At which biaxial strain in the (0001) plane does the strain normal to the plane of CdHgTeS (P3m1) come to -0.71 %, within 0.20 %? We answer this with r2SCAN+rVV10 calculations in VASP 6.6.1. Runs are available at -2, -1, +1 and +2 % and at no other setting.

A first calculation at -2 % gives 1.71 %.

With the value too high, the study turns to the side that the physics favours, because a crystal that is stretched in a plane usually gets thinner across it. It runs +1 % and obtains -0.84 %. This falls inside the tolerance, and no further run is needed.